At which biaxial strain in the (0001) plane does the density of PdS (NiAs type) reach 6.89 g/cm³, within 0.01 g/cm³? This is answered here by calculations with MACE-MPA-0 in MACE 0.3.16. Keep in mind that runs exist only for -1, 0, +1 and +2 %, so the answer must be one of these settings.

The search starts at −1 %, and the value there is 6.94 g/cm³. Because stretching a crystal usually lowers its density, a result that is too high tells us which side to search on. The next run uses 0 % and gives 6.89 g/cm³. The value is within the tolerance, which completes the search after two runs.